The question addressed here is what biaxial strain in the (001) plane gives NaLaZr2O6 (I-42m) a minimum direct gap of 3.64 eV, within 0.02 eV. It is answered by a sequence of PBE calculations in VASP. Calculations are available only at the following settings: -2, -1, 0, +1 and +2 %.

The search begins at 0 %, where the result is 3.75 eV. The value is too high, and one run alone does not indicate how the setting should change. A second calculation at +2 % yields 3.61 eV. With the target enclosed by the runs at 0 % and +2 %, the following calculation is made at the intermediate setting +1 %, giving 3.69 eV. The target of 3.64 eV is not reached within the tolerance at any available setting. It falls between the values obtained at +1 % and +2 %, which are neighbours in the list of settings. The setting +2 % gives the nearest value, 3.61 eV, and linear interpolation suggests about +1.6 % for the target.